The goal is a crystal with a maximum zone-centre phonon frequency without LO shift of 1055.02 cm⁻¹, within 8.00 cm⁻¹, from among 11 crystals that contain silicon. Each candidate is computed separately using rigid-ion Morse in LAMMPS.

Earlier calculations give the mean nearest-neighbour distance for every candidate. The values are as follows.

| candidate | mean nearest-neighbour distance (Å) |
|---|---|
| SiGeSn2O8 (C2/m) | 1.8915 |
| Mg4ZrSiO8 (C2/m) | 1.9239 |
| ZrSi2GeO8 (P2/m) | 1.8197 |
| SiO2 (P6_422) | 1.6012 |
| ZrSi4GeO12 (C2) | 1.6203 |
| SnSiO4 (I-4m2) | 1.8405 |
| SiGe2SnO8 (C2/m) | 1.8725 |
| Zr2SiGeO8 (Cmm2) | 1.9072 |
| ZrSi2GeO8 (I-4) | 1.7007 |
| Mn2SiO4 (spinel) | 1.7952 |
| ZrSiGeO6 (P2) | 1.6847 |

The choice is guided by earlier results for crystals that contain silicon. In these, a larger mean nearest-neighbour distance mostly accompanies a lower maximum zone-centre phonon frequency without LO shift.

1. SiGeSn2O8 is calculated first and gives a maximum zone-centre phonon frequency without LO shift of 929.45 cm⁻¹.
2. This is too low, so a crystal with a smaller mean nearest-neighbour distance is next: ZrSi2GeO8 (I-4), with 1.7007 Å. It gives 1002.60 cm⁻¹.
3. A value below the target calls for a smaller mean nearest-neighbour distance. The choice is ZrSi4GeO12, whose mean nearest-neighbour distance is 1.6203 Å, and its result is 1060.61 cm⁻¹.

The search is complete. This crystal is the one that was looked for.